Question: at which strain along [11-20] under uniaxial stress does the volume per atom of Zn3AlInO6 (R3m) reach 12.067 Å³, within 0.004 Å³? We answer it with calculations using PBE in CP2K. The available settings are -0.75, 0, +0.75 and +1.5 %. There are no runs at any other setting.

We start at -0.75 %. That gives 11.978 Å³. The value so far is too low. Since stretching a crystal usually gives it more volume, the next setting to try is 0 %, on the side that this points to. It gives 12.009 Å³. A straight line through the last two runs reaches the target at about +1.40 %. The nearest available setting is +1.5 %, which gives 12.068 Å³. This lies within the tolerance of the target, and the search is done.